# Volume per atom of AlN (wurtzite) as a function of biaxial strain in the (11-20) plane

For AlN (wurtzite), the biaxial strain in the (11-20) plane is sought at which the volume per atom equals 10.358 Å³ to within 0.006 Å³. Each run uses MEAM in LAMMPS 22 Jul 2025. The available settings are limited to -2.4, -1.6, -0.8 and 0 %.

The search begins at -0.8 %, with a result of 10.388 Å³. Given that stretching a crystal usually gives it more volume and that the present value is too high, the next run uses -1.6 %. Its result is 10.357 Å³. This meets the target of 10.358 Å³ within the tolerance, and no further runs are needed.